**Finding the biaxial strain in the (110) plane that gives KNaNbSbO6 (F-43m) a chosen mean nearest-neighbour distance**

For KNaNbSbO6 (F-43m), I searched for the biaxial strain in the (110) plane that gives a mean nearest-neighbour distance of 2.1622 Å within 0.0004 Å, using calculations with PBE in VASP 6.6.1. Runs were possible only at -1.5, 0, +1.5 and +3 %, so I had to choose from these values.

I began with a run at -1.5 %, which gave 2.1356 Å.
The value so far was too low. Since stretching a crystal usually moves its atoms apart, I moved to +1.5 %, which gave 2.1611 Å.
That step was in the right direction, though not large enough, so I kept going to +3 %. There I got 2.1621 Å.
Since this lies within the tolerance, I took it as the final result and stopped.